Suppose we need the band gap of KH (rock salt) to be 3.098 eV, to within 0.005 eV. At which pressure does that happen? Calculations with PBEsol+D3(BJ) in PySCF can tell us. For the geometry, the structures were taken as relaxed earlier with PBEsol. You cannot pick any value you like here. Runs are possible at 0, 1.5, 3 and 6 GPa, and at no other settings.

Our first try is at 0 GPa, and it gives 3.110 eV. The first run already used a setting at the end of the range, and its value came out too high. That leaves only the settings on one side of it, so the next run uses 3 GPa. It gives 3.068 eV. From the last two runs, a linear estimate puts the target at roughly 0.9 GPa. We take 1.5 GPa, the nearest available setting, and obtain 3.098 eV. Since this lies within the tolerance, no further runs are needed.